**Matching a target bulk modulus within a set of crystals that contain oxygen**

Calculations with SevenNet-l3i5 in SevenNet, performed for one candidate at a time, were used to find which of 13 crystals that contain oxygen has a bulk modulus of 109.62 GPa, within 5.00 GPa.

As a starting point, the following table gives the volume per atom of each candidate from earlier calculations.

| candidate | structure | volume per atom (Å³) |
|---|---|---|
| TiGe4SnO12 | C2 | 13.673 |
| ZnIn4CdO8 | F-43m | 13.908 |
| Li2Al3AgO6 | C2/m | 9.505 |
| Ca6SiSnO2 | Fm-3m | 21.923 |
| ZrSi2PbO8 | Pmmm | 11.203 |
| BaPd4O8 | R-3m | 16.178 |
| Sr4ZrHfO8 | P2/m | 15.290 |
| Ba2ScHfO6 | Fm-3m | 14.927 |
| BaSrZrTiO6 | Pmm2 | 14.081 |
| TiTaNb2O8 | Pm | 11.901 |
| ScTaO4 | Cmmm | 12.203 |
| Mg2MnZnO4 | P4mm | 10.236 |
| SiO2 | P3_121 | 13.418 |

Earlier results for crystals that contain oxygen show that those with a larger volume per atom mostly have a lower bulk modulus, and this trend guided the choice of candidates.

We began with TiTaNb2O8, whose bulk modulus comes out as 188.95 GPa. With the value above the target, we turned to BaPd4O8, whose volume per atom is larger at 16.178 Å³, giving 69.31 GPa. From the last two results, a straight line meets the target at a volume per atom of roughly 14.737 Å³. Among those left, Ba2ScHfO6 is nearest with 14.927 Å³, and its result is 137.43 GPa. Following the linear estimate of about 15.438 Å³ for the volume per atom, the next candidate was Sr4ZrHfO8 (15.290 Å³), which yields 110.69 GPa. Accordingly, this is the crystal being sought, found after four runs.